## Choice of the biaxial strain in the (0001) plane for a prescribed Fermi velocity of TaNbC2 (R-3m)

We determine the biaxial strain in the (0001) plane at which the Fermi velocity of TaNbC2 (R-3m) reaches 8.076 ×10⁵ m/s within 0.030 ×10⁵ m/s, using r2SCAN+D3(BJ) calculations in the unnamed plane-wave code. Calculations are available only at the following settings: -3, -1.5, 0, +1.5 and +3 %.

An initial run at 0 % gives 7.756 ×10⁵ m/s. The result is below the target. A single run does not indicate the direction, so -3 % is tested next, giving 8.078 ×10⁵ m/s. The target of 8.076 ×10⁵ m/s is thus reached within tolerance after two runs. Interpolation between runs gives exactly 8.076 ×10⁵ m/s at about -2.98 %.